Tuning the band gap of La2O3 (P-3m1) through the biaxial strain in the (0001) plane

To find the biaxial strain in the (0001) plane that brings the band gap of La2O3 (P-3m1) to 5.810 eV within 0.005 eV, a series of HSE06@PBE calculations was run in GPAW. All structures had been relaxed beforehand at the r2SCAN level. Calculations are, however, available only at -1.6, -0.8, 0, +0.8 and +1.6 %, so the answer must be drawn from these settings alone.

At 0 %, the calculation yields 5.740 eV. As the value is below the target and the direction is not yet known, a second point is taken at -0.8 %, giving 5.801 eV. Since the previous step fell short, the setting is advanced to -1.6 %, where the result is 5.813 eV. As this is within the tolerance of the target, the search is complete, having required three runs in all. By interpolation, the setting that gives precisely 5.810 eV is about -1.400 %.